# Selecting from crystals of space group P2_1 by band gap

The target is a band gap of 0.91 eV, with a tolerance of 0.20 eV, among 10 crystals of space group P2_1. Each candidate is calculated in turn with r2SCAN in VASP. Before these calculations, the crystal structures had been relaxed with PBEsol.

Known values of mean atomic mass for all candidates are listed here.

```
candidate,mean atomic mass (u)
ZrHfO4,56
AlInBN3,32
NiMoSi2,53
Pt2TeSeS2,110
WMoSe6,94
Pd2TeSe3,96
Pd2TeSeS2,81
CaLiSiHO4,18
WMoS6,59
WMoO6,47
```

Within crystals of space group P2_1, earlier results point to a smaller band gap for those with a higher mean atomic mass, in most cases. This serves as a guide in the search.

The first candidate is CaLiSiHO4, and its band gap comes out as 5.63 eV.

Too high. The search turns to WMoSe6, whose mean atomic mass of 94 u is higher, and finds 0.00 eV.

The last two results, joined by a straight line, point to a mean atomic mass near 82 u. Next is Pd2TeSeS2, whose mean atomic mass of 81 u is the closest remaining. The result is 0.89 eV.

That makes it the crystal sought, and the search stops after three runs.